This example shows how to search 14 crystals of space group Immm that contain boron for a formation energy of -0.42 eV/atom, to within 0.03 eV/atom, by calculating the formation energy of one candidate at a time with PBE in VASP. The table below lists the mean nearest-neighbour distance of each candidate, taken from earlier calculations.

| candidate | mean nearest-neighbour distance (Å) |
|---|---|
| TaNbB4 | 2.01 |
| Sc2BN3 | 1.97 |
| HfVB4 | 1.98 |
| Fe2MoB4 | 1.94 |
| MgHfB4 | 2.03 |
| ZrHfB4 | 2.06 |
| TiNbB4 | 1.99 |
| MgScB4 | 2.02 |
| MgTiB4 | 1.98 |
| CrMoB4 | 1.94 |
| Co2MoB4 | 1.94 |
| HfTiB4 | 2.00 |
| ReB4 | 1.84 |
| ScTiB4 | 2.00 |

For crystals of space group Immm that contain boron, earlier results suggest that the formation energy is mostly lower where the mean nearest-neighbour distance is larger. This is our guide in choosing the next candidate. Our first calculation is for MgScB4, and it gives -0.48 eV/atom. Since the value is too low, we look for a smaller mean nearest-neighbour distance. TaNbB4 has 2.01 Å, and its result is -0.69 eV/atom. The result for TaNbB4 has moved away from the target, against the rule of thumb, so mean nearest-neighbour distance is not all that counts. We carry on with the search. We are below the target, so we go to Sc2BN3, whose mean nearest-neighbour distance is smaller at 1.97 Å. This gives -0.67 eV/atom. That falls short of the target, so we choose a candidate with a smaller mean nearest-neighbour distance, namely Fe2MoB4 at 1.94 Å. The calculation gives -0.40 eV/atom. The result is near enough to -0.42 eV/atom, and this crystal is the one we wanted.